For Ga (Cmce), I searched for the pressure that sets its lattice parameter b to 7.63 Å, within 0.01 Å, using PET-OMat-S in UPET. I could only run the calculations at 0, 2, 4 and 8 GPa, so the answer has to come from those settings.

I began with 0 GPa, which gives 7.70 Å. So far the value was too high. It is well established that pressure usually shortens the lattice parameters, so the next setting to try was 4 GPa, and it gave 7.56 Å. The linear estimate from the last two runs is about 2.0 GPa. The nearest setting I can use is 2 GPa, which gives 7.63 Å. This is within the tolerance, so the search is over.